Screening crystals that contain tin for a target band gap

The task is to find, among 17 crystals that contain tin, one whose band gap is 2.258 eV within 0.200 eV. Calculations use HSE03 in the unnamed plane-wave code, one crystal at a time. The structures used here were relaxed with PBEsol in advance. The table gives the known mean atomic mass for every candidate.

\begin{tabular}{lr}
\hline
candidate & mean atomic mass (u) \\
\hline
BaSnO3 (cubic perovskite) & 61 \\
Mg2SiSnO6 (R3) & 29 \\
BaSrZrSnO6 (F-43m) & 53 \\
BaSrZrSnO6 (Pmmm) & 53 \\
SrSnSe3 (P6\_3/mmc) & 89 \\
Ba2ZrSnO6 (Fm-3m) & 58 \\
Sn2Bi2Te5 (Cm) & 144 \\
Hf2SnO6 (P-3m1) & 64 \\
TiSnPb2O6 (P4/mmm) & 68 \\
Mg5Sn2O7 (C2/m) & 34 \\
SnO2 (P6\_222) & 50 \\
Sr2TiSnO6 (P4/mmm) & 44 \\
CaSn3Se4 (Pm-3m) & 89 \\
BaCaSn2O6 (P4/mmm) & 51 \\
CaSn3Se2S2 (P4/mmm) & 77 \\
Sr5CaGeSnO2 (Amm2) & 70 \\
SrTi2SnO6 (P4/mmm) & 40 \\
\hline
\end{tabular}

Earlier results for crystals that contain tin show that those with a higher mean atomic mass mostly have a smaller band gap. This guides the choice here.

The first candidate is Sn2Bi2Te5. Its band gap comes out at 0.000 eV.

That is too low, so a crystal with a lower mean atomic mass is next: SrSnSe3, at 89 u. It gives 0.000 eV.

To bring the value up, BaSnO3 follows, whose mean atomic mass of 61 u is lower. Result: 2.373 eV.

The result for BaSnO3, 2.373 eV, is within tolerance. In all, three runs.